## Finding the shear strain between [11-20] and [1-100] at which La8Te (P-62m) reaches the wanted mean nearest-neighbour distance

At which shear strain between [11-20] and [1-100] does the mean nearest-neighbour distance of La8Te (P-62m) come to 3.3659 Å, within 0.0007 Å? We answer this with PBEsol calculations in GPAW 26.7.0. Runs are possible only at 0, +1.5, +3 and +4.5 %.

Run 1 at 0 % gives 3.3761 Å. Result of the first run: too high, at the end of the range of settings. The search therefore continues on the one remaining side, with +1.5 %, which gives 3.3709 Å. A straight line through the last two results meets the target at about +2.9 %, so we run at the nearest available setting, +3 %, and get 3.3661 Å. The result meets the target of 3.3659 Å within tolerance, and the search is complete.

Summary of all runs so far, in the order they were made:

| strain (%) | mean nearest-neighbour distance (Å) |
|---|---|
| 0 | 3.3761 |
| 1.5 | 3.3709 |
| 3 | 3.3661 |